**Worked example: choosing among films that contain silicon by ionisation energy**

The task is to pick from 12 films that contain silicon the one whose ionisation energy comes within 0.100 eV of 4.882 eV. Calculations with PBEsol in VASP 6.6.1 are run for one candidate at a time. For each candidate, the mean nearest-neighbour distance has been calculated before, and we gather these values in the table below.

```
candidate            crystal structure                    film  mean nearest-neighbour distance (Å)
Zn2SiO4(010)                      Pbam                   4.7 Å                                 1.82
HfSiC2(11-20)                      R3m                   6.6 Å                                 1.91
CdSiCS(11-20)                     P3m1                   6.7 Å                                 2.01
ZnSi2SnO6(001)                    C2/c                   5.1 Å                                 1.70
TiNiSi(110)               half-Heusler                   3.9 Å                                 2.26
Si2GeC(11-20)                     P3m1                   3.4 Å                                 1.92
Zn5Si5C5S3O2(11-20)                  –   8 Å, O at the surface                                 1.92
AlGaSi2O7(001)                       –  9 Å, Ga at the surface                                 1.65
Sc2TiSiO7(010)                      Cm                   8.7 Å                                 1.77
Si2CSO(010)                         Cc                   9.3 Å                                 1.77
SiGeO4(001)                       P2_1                  14.1 Å                                 1.65
Zr3Si3Se4O8(001)                     –  8 Å, Se at the surface                                 1.87
```

Earlier results for films that contain silicon show that mean nearest-neighbour distance and ionisation energy mostly move in opposite directions, so that a larger mean nearest-neighbour distance tends to go with a smaller value of ionisation energy. We use this to guide the choice among the candidates. Beginning with SiGeO4(001), we find 8.082 eV. Since the result is too high, we choose CdSiCS(11-20), whose mean nearest-neighbour distance of 2.01 Å is larger. The calculation gives 4.884 eV. We have therefore found the crystal we were looking for, after two runs in total.